Which of 11 crystals that contain magnesium has a minimum direct gap of 2.429 eV, within 0.100 eV? The minimum direct gap is calculated for one candidate at a time with rSCAN in VASP. For each candidate, the volume per atom is already known from previous calculations:

```
candidate,volume per atom (Å³)
Mg2ZrSnO6 (Fm-3m),13.1
BaCaMg4Bi4 (P2/m),32.3
MgAg2C2O6 (R-3),10.9
MgCO3 (R-3c),9.2
Mg2Si (antifluorite),21.1
Mg2C3 (Pnnm),12.4
MgSe (rock salt),20.3
MgS2 (P6_3/mmc),20.3
LiMgP (half-Heusler),17.7
BaCaMg4Sb4 (P2/m),30.6
MgO (zinc blende),11.8
```

Previous work on crystals that contain magnesium shows that their volumes per atom and minimum direct gaps mostly move in opposite directions, which guides the selection. The first candidate is BaCaMg4Sb4, with a minimum direct gap of 1.156 eV. Since the value falls short of the target, Mg2Si follows, with a smaller volume per atom of 21.1 Å³. It yields 2.464 eV. This result lies within the tolerance, which identifies the crystal being searched for.